# Volume per atom of BaLaBiCl8 (C2) as a function of strain along [010] under uniaxial stress

Target: a volume per atom of 26.32 Å³ for BaLaBiCl8 (C2), within 0.02 Å³. Setting varied: strain along [010] under uniaxial stress. Method: PET-OMat-S+D3(BJ) in UPET. Keep in mind that the calculations are available at -1, 0, +1 and +2 % and at no other settings.

The first run, at +1 %, gives 26.21 Å³.

At this point the result is too low. It is known that stretching a crystal usually gives it more volume. Following that, the next run uses +2 %, and the value there is 26.33 Å³. That meets the target within the tolerance, which ends the search after two runs.